The task is to find the biaxial strain in the (0001) plane at which TiCuO2 (R-3m) has a volume per atom of 11.748 Å³, within 0.030 Å³. I use PET-OMat-S calculations in UPET for it. Keep in mind that the setup allows 0, +1.5, +3 and +4.5 % and nothing else.

At 0 %, the first run comes out at 11.515 Å³. So far the value comes out too low. I choose +1.5 % next because stretching a crystal usually gives it more volume, and it gives 11.743 Å³. It falls within the tolerance, which ends the search after two runs.